# Searching crystals of space group I4/mmm for a target mean nearest-neighbour distance

We search 10 crystals of space group I4/mmm for a mean nearest-neighbour distance of 2.8911 Å, within 0.0300 Å, calculating one candidate at a time with PBE in VASP 6.6.1. We start with what we have, the mean atomic mass of every candidate:

| candidate | mean atomic mass (u) |
|---|---|
| Sc4AlN5 | 27.7 |
| Sr3Fe2O6 | 42.8 |
| GaPt12GeSn2 | 170.0 |
| Cs3RbCl4 | 78.2 |
| Zr2Pb3O7 | 76.3 |
| Na3ScCl4F2 | 29.4 |
| Sc5In2N7 | 39.5 |
| Zr2Cu | 82.0 |
| Hg5Te4S | 154.5 |
| Na2PdI6 | 101.5 |

Here the mean atomic mass helps us. For crystals of space group I4/mmm, earlier results show that a higher mean atomic mass mostly means a larger mean nearest-neighbour distance, so we pick candidates accordingly. The first candidate is Na2PdI6, which gives 2.9796 Å. That lands too high. We choose Zr2Cu, which has a lower mean atomic mass of 82.0 u, and get 2.8654 Å. That is the one we want, so we stop the search after two runs.